For AlCuI3Br (Cm), the pressure is varied until the volume per atom is 27.440 Å³ within 0.090 Å³. Each run is a PBE+D3(BJ) calculation in VASP. Possible settings: 0, 0.5, 1 and 1.5 GPa only.

A first calculation at 0.5 GPa yields 28.494 Å³. Next run: 1 GPa, chosen because the value is too high and pressure lowers the volume per atom. It gives 27.895 Å³. Following a straight line through the last two runs, about 1.38 GPa should hit the target. At 1.5 GPa, the nearest setting available, the result is 27.387 Å³. This is within the tolerance, so the search ends.